This search looks for a Debye temperature of 251.54 K, within 5.00 K, among 8 crystals that contain magnesium. Each candidate is calculated in turn with MACE-MPA-0 in MACE.

Earlier calculations give the volume per atom of each candidate, as listed below.

```
candidate           volume per atom (Å³)
MgZnCd2S4 (P3m1)                    23.9
Mg2ZrHfO6 (P4/mmm)                  13.8
MgZnS2 (P-4m2)                      21.7
MgSnSeC (R3m)                       22.0
Mg2InCuSe4 (P1)                     26.2
MgZn2Se3 (P-3m1)                    19.8
SrCaMg4 (P6_3mc)                    29.8
Mg6ZnSe7 (R-3m)                     20.6
```

Among crystals that contain magnesium, those with a larger volume per atom mostly have a lower Debye temperature, according to earlier results. The search uses this trend. Our first candidate, Mg2InCuSe4, yields 216.53 K. The result undershoots. A smaller volume per atom should help, so we take MgZnCd2S4 (23.9 Å³). It returns 250.51 K. MgZnCd2S4 meets the target with 250.51 K. The search took two runs.